Using MACE with MACE-MPA-0+D3(BJ), we calculate the mean nearest-neighbour distance of 13 crystals of space group Pmmn, one at a time, until one reaches 2.0921 Å within 0.0300 Å.

Each candidate's mean atomic mass is already available, as shown below.

| candidate | mean atomic mass (u) |
|---|---|
| ZrNCl | 46.9 |
| Ta2O5 | 63.1 |
| ZrIN | 77.4 |
| Cs3AuGe4 | 110.8 |
| V2O5 | 26.0 |
| AlClO | 26.1 |
| Nb2O5 | 38.0 |
| AlHO2 | 15.0 |
| WMoSe4 | 99.3 |
| TiBrN | 47.3 |
| ZrBrN | 61.7 |
| ScInN2 | 46.9 |
| CsRbO2 | 62.6 |

Since earlier results for crystals of space group Pmmn mostly pair a higher mean atomic mass with a larger mean nearest-neighbour distance, we choose candidates accordingly.

Our first calculation, for AlHO2, yields 1.4301 Å. The value is too low, and Ta2O5, having a higher mean atomic mass of 63.1 u, is therefore examined. It gives 1.9440 Å. The last two results point, on a straight line, to a mean atomic mass of about 77.0 u. The nearest remaining crystal is ZrIN, with 77.4 u, giving 2.4197 Å. The search closes here with no crystal found. Based on the results and the search rule, the wanted crystal should have a mean atomic mass between 63.1 u and 77.4 u. No remaining candidate lies there, and the nearest value came from Ta2O5, with 1.9440 Å.